Target uniaxial stress for GaAs (zinc blende): search over strain along [110] under uniaxial stress

The strain along [110] under uniaxial stress is sought at which GaAs (zinc blende) has a uniaxial stress of -3.1 GPa, to within 0.3 GPa. The uniaxial stress is calculated with LDA using SIESTA. Calculations are available only at the following settings: -2.4, -1.2, +1.2 and +2.4 %.

A first calculation at -1.2 % gives -1.4 GPa. It is known that more stretching needs more tensile stress. As the value was too high, the search moved to -2.4 %, and the result was -3.0 GPa. This meets the target within the tolerance. In total, two runs were needed.